The task is to find the share of Si replaced by Ge at which Si2N2O (Cmc2_1) has a volume per atom of 13.226 Å³, within 0.100 Å³. The runs use PBE in the unnamed code. At settings other than 0, 25, 50, 75 and 100 %, no runs are possible.

To begin, 100 % is tried, giving 14.285 Å³. Result of the first run: too high, at an extreme setting. That leaves the settings on one side only. Next: 50 %, which gives 13.183 Å³. Since this lies within the tolerance of the target value, no further runs are needed.